Question: which of 11 crystals of space group I4/mmm that contain arsenic has a density of states near the Fermi level of 0.54 states/eV per atom, within 0.01 states/eV per atom? The density of states near the Fermi level is calculated with PBE in VASP 6.6.1, one candidate at a time. The calculations used structures previously relaxed with PBEsol.

For all candidates the mean atomic mass is available in advance, as listed below.

```
candidate  mean atomic mass (u)
LaCo2As2                     81
RbFe2As2                     69
BaPd2As2                    100
BaNi2As2                     81
LaRu2As2                     98
SrFe2As2                     70
CsFe2As2                     79
KFe2As2                      60
SrCo2As2                     71
BaFe2As2                     80
SrRu2As2                     88
```

For crystals of space group I4/mmm that contain arsenic, earlier results indicate that the density of states near the Fermi level is mostly lower when the mean atomic mass is higher. This is used to select candidates.

Starting with CsFe2As2 gives 0.79 states/eV per atom. This is too high, so a crystal with a higher mean atomic mass is next: LaRu2As2, with a mean atomic mass of 98 u. It gives 0.50 states/eV per atom. This is too low, so a crystal with a lower mean atomic mass is next: SrRu2As2, with a mean atomic mass of 88 u. It gives 0.34 states/eV per atom. Contrary to the rule, SrRu2As2 lies further from the target than the previous candidate, so the mean atomic mass does not determine the result alone. Since the result falls short of the target, the search turns to BaFe2As2, whose mean atomic mass is lower, at 80 u. Its result is 0.62 states/eV per atom. The value is above the target. The next candidate, LaCo2As2, has a higher mean atomic mass (81 u) and gives 0.54 states/eV per atom. This crystal satisfies the tolerance for the target value 0.54 states/eV per atom, which ends the search after five runs.